Among 12 crystals that contain tin, we seek a crystal whose minimum direct gap equals 3.2 eV to within 0.1 eV. Candidates are calculated one after the other with r2SCAN, using VASP.

The following table lists the candidates together with their formation energy, taken from earlier calculations.

```
candidate   structure  formation energy (eV/atom)
SiGeSn2O8        Cmm2                      −2.065
MnSnO3            R-3                      −1.917
HfSn3O8          C222                      −2.325
CdSnTe2           R3m                      −0.256
Ge3Sn2Se4S         Cm                      −0.243
ZnSnN2         P2_1/c                      −0.051
HfSnS3O            Cm                      −1.413
MgSnO3            R-3                      −2.352
Si3SnO8         P-4m2                      −2.581
HfSiSn2O8          P2                      −2.554
SrSnO3           Imma                      −2.545
Ge5SnN8          R-3m                      −0.020
```

Among crystals that contain tin, a higher formation energy has mostly gone with a smaller minimum direct gap in earlier results, and the choice is made accordingly.

1. The first calculation, for Ge5SnN8, yields a minimum direct gap of 1.8 eV.
2. Being below the target, the result points to a crystal with a lower formation energy. For HfSnS3O, with −1.413 eV/atom, the calculation gives 0.8 eV.
3. Contrary to expectation, the calculation for HfSnS3O moves the result away from the target. The formation energy is therefore not decisive by itself. The search is continued. Since the value is too low, the search moves to a lower formation energy and takes HfSiSn2O8 (−2.554 eV/atom), which yields 3.3 eV.

This crystal is therefore the one sought, and the search ends.